### Picking a crystal by work function among films with (0001) faces

Here's a search through 13 films with (0001) faces for a work function of 4.200 eV (tolerance 0.070 eV). Each work function is a PBE calculation in Quantum ESPRESSO, done one candidate at a time. Earlier calculations give the following mean nearest-neighbour distance for the candidates:

```
candidate      crystal structure                     film  mean nearest-neighbour distance (Å)
TaNbC2(0001)                   –   9 Å, Ta at the surface                               2.0996
Pb(0001)                     hcp                   14.6 Å                               3.4638
Cu2Pd(0001)                    –  13 Å, Pd at the surface                               2.5673
Cu(0001)                     hcp                   10.5 Å                               2.5609
NiRhIr(0001)                   –  13 Å, Rh at the surface                               2.5736
NiIrRu(0001)                   –  13 Å, Ru at the surface                               2.5561
LaSc2(0001)                    –   9 Å, Sc at the surface                               3.4368
FeCo2(0001)            CdI2 type                   12.3 Å                               2.4946
Cd(0001)                     hcp                   13.2 Å                               3.0324
AlP(0001)                   R-3m                   19.7 Å                               2.3393
Tl(0001)                     hcp                   11.1 Å                               3.3937
NbGe2(0001)               P6_222                    6.8 Å                               2.6893
Mg2AlAu(0001)                  –   8 Å, Al at the surface                               2.7370
```

Earlier results for films with (0001) faces show that a larger mean nearest-neighbour distance mostly goes with a smaller work function, so that's a useful guide for picking the next candidate.

The first candidate is Pb(0001), and its work function comes out at 3.701 eV. Too low means going to a smaller mean nearest-neighbour distance. For Cd(0001) (mean nearest-neighbour distance 3.0324 Å) the result is 3.759 eV. Since the result is below the target, I picked a crystal with a smaller mean nearest-neighbour distance, NbGe2(0001) with 2.6893 Å, and got 4.231 eV. It's within the tolerance, so this is the one. Total: three runs.